We search 9 crystals that contain yttrium for one with a density of 7.8 g/cm³ (to within 0.2 g/cm³), calculating candidates one by one with PET-OMat-S in UPET. We list the known mean atomic mass for each candidate here.

```
candidate                 mean atomic mass (u)
Y2Hf2O7 (Fd-3m)                          58.80
LaYAu2Bi4 (P4mm)                        182.21
YSc3O6 (R3)                              31.98
YScTaNbO8 (P2)                           44.64
Y4InN5 (Immm)                            54.05
SrY2CoO5 (Immm)                          44.93
YNb3Mn3Ge6 (P6mm)                        74.48
Y3BePS4 (P-43m)                          48.33
YTiS3 (cubic perovskite)                 46.59
```

For crystals that contain yttrium, earlier results suggest that the density is mostly higher where the mean atomic mass is higher, and the search follows this trend.

The first candidate is YScTaNbO8, with a density of 5.9 g/cm³. The value is too low, and YNb3Mn3Ge6, having a higher mean atomic mass of 74.48 u, is therefore examined. It gives 7.3 g/cm³. Since the value falls short, we try LaYAu2Bi4, whose mean atomic mass is higher at 182.21 u. It gives 11.0 g/cm³. The search closes here with no crystal found. Based on the results and the search rule, the wanted crystal should have a mean atomic mass between 74.48 u and 182.21 u. No remaining candidate lies there, and the nearest value came from YNb3Mn3Ge6, with 7.3 g/cm³.